Question: which of 12 crystals that contain lead has an effective electron mass of 0.407 mₑ, within 0.009 mₑ? The effective electron mass is calculated with LDA in the unnamed plane-wave code, one candidate at a time.

Each candidate's band gap, as found in earlier calculations, is given in the table.

```
candidate,structure,band gap (eV)
CsPbBr2Cl,P4/mmm,1.209
Cs2MgPbBr6,Pmm2,1.896
TaPb2BiO6,I4/m,1.183
SrCaPb2O6,I-42m,0.306
Cs2Pb2IBr2Cl3,Pmm2,1.400
BaHf2PbO6,I4mm,3.424
SnPbO3,cubic perovskite,1.673
Cs2ZnPbBr6,Pmm2,1.794
Ti2SnPb3O9,Cm,2.241
CsPbBrCl2,P4/mmm,1.244
Mg3Pb5Te6Se2,Cm,0.548
YNbPb2O6,Fm-3m,2.264
```

The choice uses a trend from earlier results for crystals that contain lead: where the band gap is larger, the effective electron mass is mostly larger. CsPbBr2Cl is calculated first and gives 0.171 mₑ. The result is below the target. A larger band gap is needed, so Cs2MgPbBr6 (1.896 eV) comes next and gives 0.228 mₑ. Too low, so next a crystal with a larger band gap: YNbPb2O6, at 2.264 eV. It gives 0.271 mₑ. The value falls short of the target, so the choice moves to a larger band gap. BaHf2PbO6 (3.424 eV) gives 0.410 mₑ. The search is over: this is the crystal sought. Total: four runs.